**Finding a crystal with a given maximum zone-centre phonon frequency without LO shift among crystals of two elements**

We look for a crystal among 13 crystals of two elements whose maximum zone-centre phonon frequency without LO shift is 412.9 cm⁻¹, to within 10.0 cm⁻¹. Candidates are calculated one by one with PET-OMat-S in UPET. Earlier calculations give the mean nearest-neighbour distance for every candidate, as shown in the following table.

\begin{tabular}{lr}
\hline
candidate & mean nearest-neighbour distance (Å) \\
\hline
YHg (CsCl type) & 3.226 \\
Si5Sn2 (Imma) & 2.446 \\
LiAu2 (CdI2 type) & 2.695 \\
Pd7Sb (Fm-3m) & 2.822 \\
VNi2 (I4/mmm) & 2.469 \\
Sr4As3 (I-43d) & 3.146 \\
MnAu (CsCl type) & 2.781 \\
TiO2 (I4\_1/amd) & 1.950 \\
Ga2O3 (P-3m1) & 1.971 \\
Si5Ge3 (Pmm2) & 2.399 \\
Fe3Co (Immm) & 2.459 \\
Tl4C3 (R-3m) & 2.348 \\
CaF2 (fluorite) & 2.389 \\
\hline
\end{tabular}

Earlier results for crystals of two elements show that those with a larger mean nearest-neighbour distance mostly have a lower maximum zone-centre phonon frequency without LO shift. This guides the choice of the next candidate.

We start with MnAu. Its maximum zone-centre phonon frequency without LO shift is 157.9 cm⁻¹.

Since the value falls short of the target, Tl4C3 was taken next because of its smaller mean nearest-neighbour distance of 2.348 Å. The result is 406.4 cm⁻¹.

That matches the target of 412.9 cm⁻¹, so this crystal is the one sought.